At which biaxial strain in the (0001) plane does the maximum zone-centre phonon frequency without LO shift of Ni3S2 (R32) reach 322.87 cm⁻¹, within 4.00 cm⁻¹? We answer this with PBE calculations in the unnamed plane-wave code. The available runs cover -3, -1.5, 0, +1.5 and +3 % and no other settings.

The search begins at 0 %, with a result of 342.03 cm⁻¹. This is too high, and one run does not show which way to move, so the second run goes to +1.5 %. It gives 323.92 cm⁻¹. The search ends at +1.5 % with 323.92 cm⁻¹, close enough to 322.87 cm⁻¹, after two runs.